Calculations with PET-MAD-S 1.6+D3(BJ) in UPET are used to find the pressure at which the lattice parameter a of Hg3AsSe4I (P6_3mc) comes to 7.6781 Å, within 0.0070 Å. The available runs cover 0, 1.5, 3 and 4.5 GPa and nothing in between.

At 0 GPa, the first calculation yields 7.7784 Å.
So far the result is too high, and pressure usually shortens the lattice parameters. That points the search toward 3 GPa, where the value becomes 7.6756 Å.
This lies close enough to the target to end the search.